For 11 crystals of space group I-42d, the band gap is computed one by one with AM05 using VASP, until a value of 0.7 eV within 0.1 eV is found. The mean atomic mass of each candidate is already known and is listed below.

```
candidate  mean atomic mass (u)
CdGeAs2                   83.72
CdSiAs2                   72.58
Ga2GeSe                   72.76
ZnGeP2                    49.99
MgSiP2                    28.58
CdPbAs2                  117.36
AlAgSe2                   73.20
CdSnAs2                   95.24
LiAlS2                    24.51
CaSiAs2                   54.50
LiAlSe2                   47.97
```

In earlier results for crystals of space group I-42d, the mean atomic mass and the band gap mostly change in opposite directions: a higher mean atomic mass is accompanied by a smaller band gap. The choice of candidates follows this trend. The search is begun with MgSiP2, for which 1.2 eV is obtained. As the value lies above the target, LiAlSe2 is selected, having a higher mean atomic mass of 47.97 u. It gives 3.1 eV. For LiAlSe2, the rule of thumb fails, as the result departs from the target. Other factors besides the mean atomic mass must play a part, and the search proceeds. As the value lies above the target, CdSnAs2 is selected, having a higher mean atomic mass of 95.24 u. It gives 0.0 eV. A straight line through the last two results puts the target at a mean atomic mass of about 84.57 u. Of the candidates left, CdGeAs2 comes nearest, at 83.72 u. It gives 0.0 eV. As the value lies below the target, CdSiAs2 is selected, having a lower mean atomic mass of 72.58 u. It gives 0.6 eV. This is the crystal that was sought, and the search ends after five runs.